Finding the biaxial strain in the (010) plane that gives HfTi2N3 (C2/m) a desired density

This section seeks the biaxial strain in the (010) plane at which HfTi2N3 (C2/m) attains a density of 8.464 g/cm³, to within 0.010 g/cm³, using PET-OMat-S as implemented in UPET 0.3.1. Calculations are available only at -1, -0.5, 0, +0.5 and +1 %, so the answer can be given only in terms of these settings.

At 0 %, the initial run produces 8.400 g/cm³. It is established that stretching a crystal usually lowers its density. As the value found up to this point is too low, the search continued at -0.5 %, where the calculation gave 8.462 g/cm³. With this value inside the tolerance, the search is complete, having taken two runs in total.